We search for the thickness of a film with (110) faces that brings the electron affinity of InAs (zinc blende) to 4.62 eV within 0.04 eV, using optB86b-vdW in VASP 6.6.1. The crystal structures come from an earlier relaxation with r2SCAN. The setup permits calculations at 4.3, 8.6, 12.9 and 17.2 Å and at no other settings.

The first run, at 8.6 Å, gives 4.25 eV.

The value falls short of the target. A single run gives no direction, so we try 12.9 Å next and get 4.48 eV.

The direction is right and the step too small. A run further on, at 17.2 Å, yields 4.61 eV.

The result lies within the tolerance, which ends the search after three runs.